Search over share of Al replaced by B for AlN (wurtzite), target mean nearest-neighbour distance 1.56 Å within 0.02 Å, using r2SCAN in the unnamed plane-wave code. Choice of setting is restricted to 0, 12.5, 50, 75 and 100 %.

The first setting, 0 %, gives 1.89 Å. Since the first run already sat at an end of the range and came out too high, the search can only move the other way. 50 % gives 1.66 Å.

The last two points, joined by a straight line, give about 72 %. Closest available is 75 %, giving 1.62 Å. The last step helped but fell short, so 100 % is next, giving 1.56 Å. That meets the target of 1.56 Å within tolerance after four runs. Search complete.